The question for this part of the work was at what share of Al replaced by Ga the formation energy of Y3Al3In2N8 (Cm) comes to −0.6440 eV/atom, within 0.0200 eV/atom. We answered it with PBEsol calculations in VASP 6.6.1. Only the settings 0, 33.3, 66.7 and 100 % were available for runs, and no values between them have been computed.

The search opened with a run at 0 %, which gave −0.9993 eV/atom. After the first run, made at an extreme of the range, came out too low, the direction of the search was fixed, and the following run at 66.7 % produced −0.7736 eV/atom. The direction was right but the step was too small, so the following run went further, to 100 %, where we found −0.6576 eV/atom. The result matches the target of −0.6440 eV/atom within the tolerance, and with three runs made the search was finished.